A crystal with a transverse speed of sound of 2.3 km/s, within 0.1 km/s, was searched for among 9 crystals that contain gallium. To this end, the transverse speed of sound was computed with UPET, using PET-MAD-S 1.6+D3(BJ), for one candidate at a time. The mean atomic mass of each candidate, which is already known, is listed in the following table.

```
candidate            mean atomic mass (u)
Al4GaAs5 (Cm)                       55.23
Al6Ga2P7N (Cm)                      33.26
AlGaAg2Se4 (I-4)                    78.54
Ga2In2SbAsP2 (Pm)                   78.46
AlGa3In2P6 (C2)                     54.30
GaCu2BSe4 (I-4)                     65.44
Ga3In3WO12 (R3)                     48.92
Al3GaIn4Sb8 (I-4m2)                 99.00
Zn2GaCuS4 (I-42m)                   49.03
```

Candidates were selected with the help of earlier results for crystals that contain gallium, which show that a higher mean atomic mass mostly coincides with a lower transverse speed of sound.

For AlGa3In2P6, the first candidate, the transverse speed of sound was calculated as 3.2 km/s. The result lay above the target. Accordingly, a candidate with a higher mean atomic mass was selected, namely Ga2In2SbAsP2 (78.46 u), which gave 2.5 km/s. Fitting a straight line to the last two results pointed to a mean atomic mass of about 85.36 u. Next was AlGaAg2Se4, with 78.54 u, the nearest available. Result: 1.8 km/s. The search did not yield the wanted crystal. According to the rule followed and the results collected, its mean atomic mass should lie between 78.46 u and 78.54 u. No candidate that remains untried has a mean atomic mass in this interval. The closest result was obtained for Ga2In2SbAsP2, for which 2.5 km/s was computed.